The aim here is to find the biaxial strain in the (100) plane for which SiO2 (I-42d) has a volume per atom of 14.01 Å³, to within 0.07 Å³. Calculations were carried out with VASP at the SCAN+rVV10 level. Runs are available at -2.4, -1.2, 0 and +1.2 % and at no other settings.

The first run, at -1.2 %, gives 14.24 Å³.

Because stretching a crystal usually gives it more volume, a result that is too high points towards -2.4 %. The calculation at that setting gives 13.87 Å³.

Although the target of 14.01 Å³ is bracketed by the results for the adjacent settings -2.4 % and -1.2 %, both lie outside the tolerance. Of the two, -2.4 % gives the closer value, 13.87 Å³. Linear interpolation suggests that the target would be reached at roughly -1.9 %.